The task is to find the strain along [1-100] under uniaxial stress at which Sb3AsSe3 (R3m) has a transverse strain of −0.258 %, within 0.050 %. The calculations use PBE+D3(BJ) in GPAW. Runs are possible only at -2.4, -1.2, +1.2 and +2.4 %.

The search starts at −2.4 %. The result is 0.504 %. So far the value is too high. It is known that a crystal that is stretched in one direction usually shrinks across it. This points to −1.2 % as the next setting. The result is 0.220 %. A linear estimate from the last two runs puts the target at about +0.8 %. The closest setting on offer is +1.2 %. It gives −0.241 %. This matches the target of −0.258 % within the tolerance. The search stops here.